# The maximum gap near the Fermi level of sulfur-doped crystals and the selection of a candidate

Calculations with r2SCAN+D3(BJ) in the unnamed code were made one candidate at a time to find which of 11 sulfur-doped crystals had a maximum gap near the Fermi level of 1.0 eV, with a tolerance of 0.1 eV.

The table below lists the change in volume per atom of the candidates, taken from earlier calculations.

```
candidate   crystal structure                     defect  change in volume (%)
Al4Bi2O9                 Pbam  S-doped, cell of 30 atoms                  4.03
Sb2Te2Se                 R-3m  S-doped, cell of 35 atoms                 -1.11
InSiTe3                 P-31m  S-doped, cell of 30 atoms                 -1.45
Al2AsP                   P3m1  S-doped, cell of 48 atoms                 -0.36
BiI                      C2/m  S-doped, cell of 24 atoms                 -2.67
Al7GaP8                    Pm  S-doped, cell of 32 atoms                  0.01
Sc2GaIn2N5                 Cm  S-doped, cell of 30 atoms                  5.18
InCuTe2                 I-42d  S-doped, cell of 32 atoms                 -2.13
WMoSe4                  P-6m2  S-doped, cell of 24 atoms                 -0.66
K3I2Cl                  P-3m1  S-doped, cell of 24 atoms                 -2.10
NbGaO4                   C2/m  S-doped, cell of 36 atoms                  3.17
```

Previous results had indicated that, among sulfur-doped crystals, a larger change in volume per atom usually meant a larger maximum gap near the Fermi level, and candidates were chosen with this in view.

The first crystal calculated was S-doped Sc2GaIn2N5. Its maximum gap near the Fermi level came out at 2.0 eV.

Since the result was too high, the search moved to S-doped NbGaO4, a crystal with a smaller change in volume per atom of 3.17 %. Its value was 2.9 eV.

Contrary to the rule of thumb, S-doped NbGaO4 gave a value further from the target. The change in volume per atom was thus not the only factor, and the search continued. As the value was above the target, S-doped Sb2Te2Se was calculated next, having a smaller change in volume per atom, -1.11 %. It gave 0.3 eV.

A straight line through the two most recent results met the target at a change in volume per atom of about 0.04 %. Since S-doped Al7GaP8 came nearest with 0.01 %, it was taken next and gave 2.1 eV.

A straight line through the last two results put the target at a change in volume per atom of about -0.67 %. Of the candidates left, S-doped WMoSe4 came nearest, at -0.66 %, and it gave 1.0 eV.

This result met the target of 1.0 eV within the tolerance, so the crystal sought had been identified after five runs.